The question is at which biaxial strain in the (0001) plane the volume per atom of Si3Ge (P3m1) equals 21.55 Å³, to within 0.06 Å³. It is answered by PET-OMat-S calculations carried out in UPET 0.3.1. Runs are available only at the following settings: -1.6, -0.8, 0, +0.8 and +1.6 %.

The initial calculation at 0 % yields 21.15 Å³. Because stretching a crystal usually gives it more volume, and the value obtained so far is too low, the search moves to +1.6 %. This run gives 21.72 Å³. From a linear estimate the target lies at about +1.12 %. At +0.8 %, the nearest available setting, the value is 21.43 Å³. Result of the search: no suitable setting. The target value 21.55 Å³ lies between the results for the neighbouring settings +0.8 % and +1.6 %. Of these, +0.8 % is closer, at 21.43 Å³. Interpolating linearly between them places the target near +1.13 %.